For InSe (P6_3/mmc), the pressure is varied until the volume per atom equals 28.1 Å³ within 0.1 Å³. Each run uses HSE06+D3 in VASP 6.6.1. Only the settings 0, 0.5, 1 and 2 GPa are accessible to the calculations.

Starting point: 0.5 GPa, with a result of 29.5 Å³. So far the result is too high. It is known that pressure lowers the volume per atom. The next setting is therefore 2 GPa, and it yields 28.1 Å³. This is within the tolerance of the target, and the search stops after two runs.